Goal: a bulk modulus of 189.3 GPa for BP (zinc blende), within 4.0 GPa, set by pressure. All runs are PBEsol calculations in Quantum ESPRESSO. Only the following settings are available for runs: 0, 5, 10 and 20 GPa.

At 0 GPa, the result is 169.5 GPa. The opening run at the end of the available range fell short of the target. With one side excluded, 10 GPa is tried next. It gives 205.9 GPa. From a straight line through the last two points, the target lies near 5.4 GPa. At 5 GPa, the nearest setting, the result is 188.0 GPa. With this result inside the tolerance, the search ends. It took three runs.